Our aim is to tune the pressure until the minimum direct gap of SrCdF4 (R-3m) equals 4.79 eV within 0.02 eV, with every step computed using PBEsol in VASP. For this question we are restricted to runs at 0, 4, 8 and 12 GPa.

The search opens with a run at 0 GPa, and the result is 4.48 eV. An extreme setting was used for the first run, and the value it produced is too low. This leaves settings on one side only, and the natural next step is 8 GPa. That run gives 4.73 eV.

The previous step moved toward the target without reaching it. We therefore continue to 12 GPa, where the result is 4.83 eV. In the end, no setting qualifies. The target of 4.79 eV falls between the results for the adjacent settings 8 GPa and 12 GPa, and both lie outside the tolerance. The closest result belongs to 12 GPa, namely 4.83 eV, and linear interpolation between the two indicates that the target would be met at about 10.4 GPa.

The runs described above are gathered in the table that follows, arranged in the order in which they were performed.

```
pressure (GPa)  minimum direct gap (eV)
0                                  4.48
8                                  4.73
12                                 4.83
```